This search goes through 12 crystals with the Heusler structure one at a time, calculating the lattice parameter a with PET-OMat-S in UPET, until one reaches 5.915 Å within 0.030 Å. Each candidate's mean atomic mass is already on hand and is given in the table below.

```
candidate  mean atomic mass (u)
MgCdAg2                    88.1
MgZnNi2                    51.8
LuInAg2                   126.4
Sc2ZnPd                    65.4
Ti2PtMo                    96.7
MnAlPt2                   118.0
FeCo2Pt                    92.2
Al2RhOs                    86.8
FeCo2Si                    50.4
Ti2RuRe                    95.8
TiCo2Bi                    93.7
TaAgRu2                   122.7
```

For crystals with the Heusler structure, earlier data show a larger lattice parameter a mostly accompanying a higher mean atomic mass. That trend informs which candidate comes next.

First up is Ti2RuRe, which gives 6.200 Å. That is too high, so a crystal with a lower mean atomic mass is next: Al2RhOs, whose mean atomic mass is 86.8 u. It gives 6.018 Å. Above target, hence a candidate with a lower mean atomic mass: Sc2ZnPd, with 65.4 u, giving 6.666 Å. The result for Sc2ZnPd moved away from the target, against the rule of thumb, so mean atomic mass is not all that counts. The search goes on. As the result is above the target, the next candidate should have a lower mean atomic mass. FeCo2Si, at 50.4 u, comes out at 5.618 Å. On a straight line through the last two results, the target would lie at a mean atomic mass of roughly 54.7 u. Among the remaining candidates MgZnNi2 comes closest, with 51.8 u. It gives 5.898 Å. This crystal is the one sought, and the search ends.